# The minimum direct gap of crystals of three elements: a screening study

The task is to find, among 10 crystals of three elements, one with a minimum direct gap of 6.618 eV, within 0.200 eV. Candidates are calculated one after another with HSE06@PBE in GPAW 26.7.0. The atomic positions and cell shapes had already been relaxed with PBEsol, not with the method used for these calculations.

Each candidate is listed with its mean atomic mass, which is known beforehand.

| candidate | structure | mean atomic mass (u) |
|---|---|---|
| Mg4TeSe3 | P-43m | 57.7 |
| MgBe2N2 | P-3m1 | 14.1 |
| Al2AsP | Cm | 40.0 |
| Pb2OF5 | C2/m | 65.7 |
| ZrSi3O8 | C2/m | 25.3 |
| Zn2In2O5 | P6_3/mmc | 48.9 |
| K5Br2Cl3 | Immm | 46.2 |
| Al5GaP6 | Pm | 32.5 |
| Ga3As2P | Pmn2_1 | 65.0 |
| ZrSiO4 | F-43m | 30.6 |

Among crystals of three elements, a higher mean atomic mass has mostly gone with a smaller minimum direct gap in earlier results. This guides which candidate to try next. We start with K5Br2Cl3, which gives 5.820 eV. This is too low, so we move to a crystal with a lower mean atomic mass: Al5GaP6, with 32.5 u. It gives 2.294 eV. The result for Al5GaP6 moved away from the target, against the rule of thumb, so the mean atomic mass is not the only factor. We continue the search. Since the result is below the target, the next candidate should have a lower mean atomic mass. We choose ZrSi3O8 (25.3 u), which gives 5.199 eV. Because the last result is too low, the next choice is MgBe2N2, a crystal with a lower mean atomic mass (14.1 u). It gives 6.505 eV. The target is met by MgBe2N2, at 6.505 eV.